# Finding the share of Si replaced by Hf that gives Si3SnO8 (Immm) a chosen lattice parameter a

This part searches for a value of the share of Si replaced by Hf that brings the lattice parameter a of Si3SnO8 (Immm) to 5.9292 Å. Results within 0.0400 Å count as a match. The method is r2SCAN, and the program is the unnamed code. The calculations can only be done at 0, 33.3, 66.7 and 100 %.

At 0 %, the first run gives 5.6345 Å. The first result, taken at the outermost setting, was under the target. The search can only move one way from there, so 33.3 % followed, giving 5.9337 Å. This is within the tolerance. The search is complete.